**Search over share of Si replaced by Sn for the lattice parameter a of Si3Ge3N8 (R-3m)**

For Si3Ge3N8 (R-3m), the share of Si replaced by Sn is sought at which the lattice parameter a equals 5.9613 Å to within 0.0200 Å. The runs are done with PET-OMAD-S in UPET. The available settings are limited to 0, 33.3, 66.7 and 100 %.

The first run, at 100 %, gives 6.0912 Å.
The starting setting lay at the limit of the range, and its value exceeded the target. All remaining candidates lay on one side of it. 33.3 % was tried next and gave 5.7982 Å.
A linear estimate from the last two results puts the target near 70 %. The closest setting is 66.7 %, which gives 5.9697 Å.
The value is close enough to the target, so no further run is needed. The search took three runs.